For W3Mo5N8 (P-6m2) I looked for the pressure that gives a density of 11.89 g/cm³, accepting a deviation of up to 0.01 g/cm³. The calculations were done with r2SCAN in VASP. My runs are limited to 0, 2, 4 and 8 GPa.

The first run, at 0 GPa, gives 11.77 g/cm³. The value so far is too low. Since pressure raises the density, I moved to 4 GPa, which gave 11.89 g/cm³. This is close enough to the target of 11.89 g/cm³, and the search ends after two runs.